I have 9 crystals of space group Cm to choose from, and I want one with a band gap of 4.7 eV within 0.1 eV. I compute the band gap for one candidate at a time, with TPSS in VASP 6.6.1. Here is the mean atomic mass of every candidate, known in advance.

<table>
<tr><th>candidate</th><th>mean atomic mass (u)</th></tr>
<tr><td>GaIn2N3</td><td>56.90</td></tr>
<tr><td>Ga3InO6</td><td>42.00</td></tr>
<tr><td>Y2SiGeO7</td><td>35.50</td></tr>
<tr><td>Al5As4P</td><td>46.56</td></tr>
<tr><td>Al6Co2RhRu3</td><td>57.16</td></tr>
<tr><td>AlIn5As4P2</td><td>80.23</td></tr>
<tr><td>GeC7</td><td>19.59</td></tr>
<tr><td>AlIn2As2P</td><td>72.91</td></tr>
<tr><td>Al2AsN</td><td>35.72</td></tr>
</table>

I used a trend from earlier results for crystals of space group Cm. Those with a higher mean atomic mass mostly have a smaller band gap.

The first candidate is AlIn2As2P, with a band gap of 0.7 eV.

Since the result is too low, I moved to Y2SiGeO7, whose mean atomic mass is lower at 35.50 u. The result is 4.7 eV.

This crystal meets the target of 4.7 eV, and I stopped the search here.